## Searching films that contain selenium for a chosen band gap

The task is to find which of 17 films that contain selenium has a band gap of 4.574 eV, within 0.100 eV. We shall calculate the band gap with r2SCAN in VASP, taking one candidate after another.

Earlier calculations give the mean nearest-neighbour distance for every candidate, as shown here.

\begin{tabular}{lrrr}
\hline
candidate & crystal structure & film & mean nearest-neighbour distance (Å) \\
\hline
KNi2Se2(101) & I4/mmm & 3.7 Å & 2.4640 \\
MgZn2Se3(11-20) & P3m1 & 8.1 Å & 2.4231 \\
ThSeO(100) & P4/nmm & 8.0 Å & 2.5324 \\
Cd2TeSe(11-20) & P3m1 & 6.7 Å & 2.6581 \\
Pb6Te5Se(10-10) & P-3m1 & 11.7 Å & 3.0526 \\
Ge6TeSe5(010) & Cm & 5.9 Å & 2.4399 \\
Na2SeO4(010) & Fddd & 5.2 Å & 1.8477 \\
MgBeSe2(11-20) & P3m1 & 7.8 Å & 2.2740 \\
MgHgSe2(11-20) & R3m & 8.6 Å & 2.5524 \\
Sn3TeSe2(100) & Immm & 6.5 Å & 2.9143 \\
Hg5TeSe4(100) & I-4m2 & 8.8 Å & 2.6267 \\
AlInTl2Se4(100) & I-42m & 4.0 Å & 2.6756 \\
Pb3TeSe2(110) & P2/m & 11.4 Å & 2.9340 \\
ZnCdTeSe(11-20) & R3m & 6.4 Å & 2.5087 \\
PdTeSe(11-20) & P3m1 & 9.8 Å & 2.5143 \\
Cs2SeBr6(111) & Fm-3m & 12.3 Å & 2.8582 \\
Sn2TeSe(11-20) & R-3m & 6.5 Å & 2.9454 \\
\hline
\end{tabular}

In earlier results for films that contain selenium, the mean nearest-neighbour distance and the band gap mostly move in opposite directions, with a larger mean nearest-neighbour distance going with a smaller band gap. This tells us which candidate to pick. The first candidate is Pb3TeSe2(110). Its band gap comes out as 0.750 eV. The result is below the target, so the next candidate should have a smaller mean nearest-neighbour distance. We choose MgBeSe2(11-20), with 2.2740 Å, and get 3.714 eV. That is too low, so we pick a crystal with a smaller mean nearest-neighbour distance: Na2SeO4(010), whose mean nearest-neighbour distance is 1.8477 Å. It gives 4.543 eV. That falls within the tolerance, so the search among the crystals is complete.